Calculations with PBEsol+D3(BJ) in SIESTA were performed for one candidate at a time, in order to identify among 12 films with (100) faces one whose ionisation energy is 4.391 eV, within 0.080 eV. Relaxation of the crystal structures had been carried out with PBEsol before these calculations.

Earlier calculations have provided the band gap for each candidate. These values are given below.

```
candidate          crystal structure                     film  band gap (eV)
AlGa2Sb3(100)                   Imm2                    8.7 Å          0.647
NaAgO2(100)                     C2/m                    8.4 Å          0.502
GaIn2P3(100)                   I-4m2                    6.1 Å          0.351
Zn3Hg3Te2Se4(100)                  –  11 Å, Te at the surface          0.668
Al3GaInAs5(100)                 Imm2                    8.1 Å          0.925
Ag2GeS3(100)                  Cmc2_1                    5.8 Å          1.580
KCuS2(100)                      Cmcm                    5.4 Å          0.756
MgGeO3(100)                     Pnma                    7.7 Å          1.940
SnO2(100)                       I4/m                   16.0 Å          0.767
Al3SbAs2(100)                   Imm2                    4.1 Å          1.764
GaInP2(100)                   Pmn2_1                    4.0 Å          1.835
Ga2InSb2P(100)                 I-4m2                    8.5 Å          0.185
```

Earlier results for films with (100) faces show that those with a larger band gap mostly have a higher ionisation energy. This relation was used to guide the choice of candidates.

The search was begun with NaAgO2(100), for which 5.382 eV was obtained. This result is too high, so a candidate with a smaller band gap was taken next: Ga2InSb2P(100), with a band gap of 0.185 eV. It gave 4.355 eV. The result matches the target of 4.391 eV, and the search among the crystals was ended.